### Screening of crystals of space group P2/m that contain platinum by degree of spin polarisation near the Fermi level

Which of 14 crystals of space group P2/m that contain platinum has a degree of spin polarisation near the Fermi level of 71.8 %, within 2.0 %? The degree of spin polarisation near the Fermi level is calculated for one candidate at a time, with PBE in VASP.

The following table gives the volume per atom of each candidate. All values come from earlier calculations.

```json
[
  {"candidate": "Co3PtTe4", "volume per atom (Å³)": 18.87},
  {"candidate": "MnNi2Pt", "volume per atom (Å³)": 12.91},
  {"candidate": "Fe3Co2Pt", "volume per atom (Å³)": 12.36},
  {"candidate": "CoCu2Pt", "volume per atom (Å³)": 12.85},
  {"candidate": "Ni5Pt", "volume per atom (Å³)": 11.85},
  {"candidate": "CoNiPt", "volume per atom (Å³)": 12.67},
  {"candidate": "Ni3Pt", "volume per atom (Å³)": 12.45},
  {"candidate": "Ni2PdPt", "volume per atom (Å³)": 13.45},
  {"candidate": "Fe2NiPt", "volume per atom (Å³)": 12.76},
  {"candidate": "Fe2CoPt", "volume per atom (Å³)": 12.81},
  {"candidate": "Mn3Co2Pt5", "volume per atom (Å³)": 14.28},
  {"candidate": "CoNi2Pt", "volume per atom (Å³)": 12.31},
  {"candidate": "FeNi2Pt", "volume per atom (Å³)": 12.57},
  {"candidate": "MnFe2CoPt2", "volume per atom (Å³)": 13.56}
]
```

Known trend for crystals of space group P2/m that contain platinum: as volume per atom rises, degree of spin polarisation near the Fermi level mostly falls. The choice of candidates follows this.

First: MnFe2CoPt2. Result: 50.5 %.

The result is below the target. Ni5Pt has a smaller volume per atom (11.85 Å³) and is tried next. It gives 74.6 %.

Drawing a straight line through the last two results gives a volume per atom of about 12.05 Å³. CoNi2Pt, at 12.31 Å³, is the nearest candidate left. Its result is 72.5 %.

This is the crystal that was looked for. The search ends here.